Question: which of 10 crystals that contain cadmium has a bulk modulus of 57.5 GPa, within 0.7 GPa? The bulk modulus is calculated with PET-MAD-S 1.6+D3(BJ) in UPET 0.3.1, one candidate at a time. Each candidate's mean nearest-neighbour distance, as found in earlier calculations, is given in the table.

```
candidate,structure,mean nearest-neighbour distance (Å)
Mg2ZnCdTe4,P-4m2,2.732
Cd4Te2SeS,Pmm2,2.649
MgZn2CdSe4,Pm,2.477
Cd2TeSe,R3m,2.690
AlCdAgHgTe4,I-4,2.691
BaCd2SeC,P3m1,2.560
MgCdI4,P2_1/m,2.753
Mg3CdSeS3,P3m1,2.459
AlCd2AgTe4,I-42m,2.689
CdHg4TeSe4,Imm2,2.682
```

For crystals that contain cadmium, a larger mean nearest-neighbour distance has mostly gone with a lower bulk modulus in earlier results, and the choice follows this. The first candidate is MgCdI4. Its bulk modulus comes out as 12.4 GPa. To raise the result, the next crystal has a smaller mean nearest-neighbour distance: Mg3CdSeS3, 2.459 Å, giving 57.5 GPa. With this result the target 57.5 GPa is met, and this crystal is the answer.